## Effective electron mass of crystals that contain germanium: search for a target value

Among 10 crystals that contain germanium, one with an effective electron mass of 0.17 mₑ, to within 0.02 mₑ, is sought. Each candidate is calculated in turn with LDA in GPAW. The crystal structures were relaxed beforehand with r2SCAN. Earlier calculations provide the minimum direct gap of all candidates. They are listed here.

| candidate | minimum direct gap (eV) |
|---|---|
| HfTiGe2O6 (Fm-3m) | 1.652 |
| ZrSi2GeO8 (Cm) | 4.208 |
| Ge5Te4S (Cm) | 0.696 |
| Si3GeO8 (P3m1) | 4.710 |
| ZrPtGe (half-Heusler) | 1.780 |
| SiGe2 (Imma) | 0.342 |
| Zn2GeSnO6 (R3) | 1.457 |
| SiGe3O8 (P2/m) | 2.056 |
| Si2GeO6 (C222) | 4.728 |
| GeSn2Te2Se (P3m1) | 0.443 |

The choice among crystals that contain germanium is guided by earlier results. Within crystals that contain germanium, a larger minimum direct gap mostly comes with a larger effective electron mass.

A first calculation for HfTiGe2O6 yields 0.27 mₑ.

This is too high, so a crystal with a smaller minimum direct gap is next: Ge5Te4S, at 0.696 eV. It gives 0.23 mₑ.

The result exceeds the target. SiGe2, whose minimum direct gap is smaller at 0.342 eV, follows and gives 0.17 mₑ.

This crystal satisfies the target, and no further candidates are needed.